This part searches for a value of the biaxial strain in the (001) plane that brings the volume per atom of Cu2PbO2 (C2/c) to 15.576 Å³. Results within 0.020 Å³ count as a match. The method is PBE, and the program is GPAW 26.7.0. We were limited to runs at -2.25, -1.5, -0.75 and 0 %.

At 0 %, the first run gives 15.707 Å³.

So far the result is too high. Since stretching a crystal usually gives it more volume, the next setting should be -0.75 %. The run with -0.75 % gives 15.584 Å³. The target of 15.576 Å³ is met within the tolerance. The search took two runs.